Solving for the strain along [1-100] under uniaxial stress at which Si3Ge5Sn2 (R3m) reaches a target volume per atom

The strain along [1-100] under uniaxial stress is varied for Si3Ge5Sn2 (R3m). The aim is a volume per atom of 24.471 Å³, with a tolerance of 0.020 Å³. SevenNet computes each run with SevenNet-l3i5. The available settings are -4.5, -3, -1.5 and 0 %. No others can be used.

The first run is at 0 %. It gives 24.749 Å³. The value so far is too high. We know that stretching a crystal usually gives it more volume. The next setting is therefore -1.5 %. It gives 24.614 Å³. The linear estimate from the last two runs is about -3.1 %. We run the nearest setting, -3 %. The result is 24.480 Å³. The result is close enough to 24.471 Å³. No further run is needed.